Calculations with PBEsol in the unnamed code are used to establish the biaxial strain in the (001) plane that gives Si2N2O (Cmc2_1) a minimum direct gap of 4.65 eV, to within 0.02 eV. Runs are limited to the following settings: 0, +1, +2 and +3 %.

At 0 %, a value of 4.94 eV is obtained.
The first run was made at an extreme of the available settings, and the value obtained was too high. Only the settings on one side therefore remain, and +1 % is taken next. It gives 4.80 eV.
A linear estimate from the last two results places the target near +2.1 %. The closest setting available is +2 %, which yields 4.66 eV.
The tolerance is met, and no further runs are needed. In all, three runs were made.